We search 12 crystals that contain hafnium for one with a density of 11.87 g/cm³, within 0.30 g/cm³. One candidate at a time is calculated with r2SCAN in VASP.

The table below lists the mean atomic mass of each candidate, which is already known.

```
candidate,structure,mean atomic mass (u)
HfTaIr6,Fm-3m,189
Hf5NbB4,P4/m,103
Hf2SnPbO6,P4/mmm,78
MgHf4Pt,C2/m,156
ZrHf2TiO8,Cm,52
RbScHf2O6,P4/mmm,58
HfSi2SnO8,P2,40
Zr3HfGe2C2,Cmm2,78
HfSnO3,cubic perovskite,69
HfSi2N4,Imma,42
Hf2TaNbSi4,Pmmm,93
ZrHf2NbO8,Cmmm,56
```

For crystals that contain hafnium, earlier results give a useful rule: when the mean atomic mass is higher, the density is mostly higher too. The choice below follows this rule.

First, HfSnO3 is calculated. The result is a density of 8.28 g/cm³. The result is below the target. The next choice is a crystal with a higher mean atomic mass: Hf5NbB4, at 103 u. It gives 12.04 g/cm³. This result is within the tolerance, so this is the crystal being sought.